A volume per atom of 19.06 Å³, within 0.80 Å³, is the target for a search among 15 crystals with the rock-salt structure. Each candidate is calculated in turn with LAK in VASP. The table below lists the known mean atomic mass of each candidate.

| candidate | mean atomic mass (u) |
|---|---|
| ZnS | 48.72 |
| SrO | 51.81 |
| MgS | 28.18 |
| BeO | 12.51 |
| TiC | 29.94 |
| MgO | 20.15 |
| ZrC | 51.62 |
| BaO | 76.66 |
| LiF | 12.97 |
| CaO | 28.04 |
| LiCl | 21.20 |
| ZrP | 61.10 |
| SrS | 59.84 |
| EuO | 83.98 |
| PbTe | 167.40 |

A trend is known from earlier results for crystals with the rock-salt structure: a higher mean atomic mass mostly goes with a larger volume per atom. It is applied here to guide the choice.

The search starts with CaO, which gives 14.15 Å³.

A higher mean atomic mass is sought because the last value is too low. The candidate SrO (51.81 u) is taken and gives 17.64 Å³.

The last two results, joined by a straight line, point to a mean atomic mass of about 61.48 u. The candidate ZrP, with 61.10 u, lies closest and gives 18.96 Å³.

This is the crystal that was looked for. The search is concluded after three runs.